### Search over biaxial strain in the (11-20) plane for a target mean nearest-neighbour distance of HfMoN2 (P-3m1)

This search looks for the biaxial strain in the (11-20) plane at which HfMoN2 (P-3m1) reaches a mean nearest-neighbour distance of 2.2611 Å, within 0.0009 Å. I ran the calculations with SevenNet-l3i5 in SevenNet 0.13.0. Calculations can be carried out at -1.6, -0.8, 0, +0.8 and +1.6 % and at no other setting.

I started at 0 % and obtained 2.2548 Å. The value so far is too low. Since stretching a crystal usually moves its atoms apart, I moved to +1.6 %, which gave 2.2635 Å. From a straight line through the last two runs I expected the target near +1.16 %. The run at +0.8 %, the nearest setting, gave 2.2592 Å. This search stops without a setting that meets the tolerance. The target of 2.2611 Å falls between the results of the adjacent settings +0.8 % and +1.6 %, and neither is close enough. The best available is +0.8 %, which gave 2.2592 Å. A linear estimate between them places the target at about +1.15 %.